Search over 11 crystals that contain chlorine for a band gap of 3.386 eV, to within 0.200 eV. Calculations: LDA in FLEUR MaX-R8.1, one crystal at a time. Structures were relaxed beforehand with PBEsol. Known mean atomic mass for all candidates:

```
candidate    structure  mean atomic mass (u)
Na4Cl3F          Pm-3m                  27.2
LiCuBrCl            Pm                  46.5
BaSrAsCl        P4/mmm                  83.8
AlCl3             R-3c                  33.3
Ag3Cl2F         I4/mmm                  68.9
Cs3RbIBrCl2     P4/mmm                  95.2
LiCl          wurtzite                  21.2
PbClF           P4/nmm                  87.2
SnPbPCl           P2/m                  98.1
SrCl2         fluorite                  52.8
Li3BrCl2        I4/mmm                  28.6
```

Within crystals that contain chlorine, earlier results suggest that a higher mean atomic mass mostly means a smaller band gap. Candidates picked with that in mind. Run 1: Ag3Cl2F, with a band gap of 0.361 eV. That is below the target. Moved to a lower mean atomic mass with Li3BrCl2, at 28.6 u. Result: 5.452 eV. The last two results, joined by a straight line, meet the target at a mean atomic mass of about 45.0 u. Of the remaining crystals, LiCuBrCl (46.5 u) is closest. It gives 1.296 eV. Linear estimate from the last two results: target near a mean atomic mass of 37.5 u. Closest remaining candidate is AlCl3 (33.3 u). Result: 3.259 eV. This meets the target. Crystal AlCl3, result 3.259 eV, total four runs.